The thickness of a film with (110) faces is adjusted until the density of states at the Fermi level of TiN (rock salt) lies within 0.01 states/eV per atom of 0.47 states/eV per atom. Each run uses PBE as implemented in CP2K 2026.2. Before these calculations, all structures were relaxed with PBEsol. Runs could be carried out at 4.5, 5.9, 7.4 and 8.9 Å and at no other setting.

At 4.5 Å, the result is 0.54 states/eV per atom. The first run was made at an extreme setting. Its result was too high. This left only the settings on one side as candidates. The next choice was 5.9 Å, which gave 0.47 states/eV per atom. This result lies within the tolerance, so the search ends here.